### Locating a target mean nearest-neighbour distance among crystals that contain gallium

Suppose we need a crystal with a mean nearest-neighbour distance of 2.24 Å, within 0.04 Å, from a set of 12 crystals that contain gallium. Calculations with PBEsol in VASP 6.6.1 are done for one candidate after another. The following table gives the known mean atomic mass for every candidate.

| candidate | mean atomic mass (u) |
|---|---|
| YAlGaN3 (P2_1) | 38 |
| GaIn3Sb2AsP (Pmm2) | 95 |
| ScGaSb2 (R-3m) | 90 |
| Ga2AsCl (Pmn2_1) | 62 |
| YGaIn2Te6 (P-6m2) | 115 |
| GaIn3N4 (Pm) | 59 |
| GaIr2Sb (P-6m2) | 144 |
| Ga3B2As5 (R3m) | 61 |
| AlGa5N6 (Cm) | 38 |
| GaCuAgPt (Pmmm) | 109 |
| GaIn3AsN3 (Cm) | 66 |
| GaFe2P (P2_1) | 53 |

The choice is guided by a trend seen in earlier results for crystals that contain gallium: a higher mean atomic mass mostly comes with a larger mean nearest-neighbour distance.

The search opens with Ga2AsCl, whose mean nearest-neighbour distance is 2.43 Å. Being above the target, this points to a lower mean atomic mass, so we try YAlGaN3 at 38 u. It yields 1.96 Å. From a linear estimate based on the last two candidates, a mean atomic mass of about 52 u should meet the target. The nearest remaining crystal is GaFe2P, with 53 u, and its result is 2.24 Å. This crystal is the one we were looking for, found after three runs.